**Matching a set band gap for Al3Ga3SbAs5 (P3m1) by varying the biaxial strain in the (0001) plane**

To find the biaxial strain in the (0001) plane giving Al3Ga3SbAs5 (P3m1) a band gap of 0.391 eV (tolerance 0.009 eV), a series of r2SCAN calculations was carried out in the unnamed code. Results can only be obtained for -2, -1, 0, +1 and +2 %.

The first run, at 0 %, gives 0.315 eV. The result falls short of the target, and a second point is needed to see which way to go. At -1 % the value is 0.360 eV.

A straight line through the last two runs reaches the target at about -1.7 %. The nearest available setting is -2 %, which gives 0.392 eV. The result is within the tolerance, and no further runs are needed.